**LaS (rock salt): setting the mean nearest-neighbour distance by biaxial strain in the (001) plane**

The task is to find the biaxial strain in the (001) plane at which the mean nearest-neighbour distance of LaS (rock salt) reaches 2.9337 Å, within 0.0020 Å. We answer this with PET-MAD-S 1.6 calculations in UPET 0.3.1. You can pick from 0, +1, +2 and +3 %, and no other settings are possible for the runs.

We start at 0 % and get 2.9476 Å. The first run, at the outermost setting, gave a value that is too high. With that, the search can only move in one direction. Next comes +2 %, with a result of 2.9238 Å. From the last two runs, a linear estimate puts the target at roughly +1.2 %. We run at +1 %, as close as we can get, and obtain 2.9350 Å. That is close enough to 2.9337 Å, and the search ends after three runs.